**Which biaxial strain in the (111) plane brings Cu3Pd (Cu3Au type) to the wanted density?**

Our target is a density of 9.99 g/cm³ for Cu3Pd (Cu3Au type), within 0.02 g/cm³. We vary the biaxial strain in the (111) plane and calculate each setting with WC in GPAW. We restrict the search to -1, 0, +1 and +2 %, since the setup allows runs at these settings only.

At +1 %, the first calculation yields 9.88 g/cm³.

The last run leaves the value too low. It is known that stretching a crystal usually lowers its density. Accordingly, the next run takes 0 %, giving 9.99 g/cm³.

That meets the tolerance, and the search for 9.99 g/cm³ ends here.